Finding the pressure that gives CoCuAgSn (F-43m) a chosen Fermi velocity

We look for the pressure that brings the Fermi velocity of CoCuAgSn (F-43m) to 4.654 ×10⁵ m/s, allowing a tolerance of 0.010 ×10⁵ m/s. The calculations use PBEsol in GPAW. Since calculations could be done at 0, 2.5, 7.5 and 10 GPa only, the question must be answered among these values.

The first run, at 0 GPa, gives 4.570 ×10⁵ m/s. Too low at the outermost setting: the remaining candidates all lie on one side. Moving to 2.5 GPa, we obtain 4.657 ×10⁵ m/s. The result is therefore acceptable and no further runs are needed.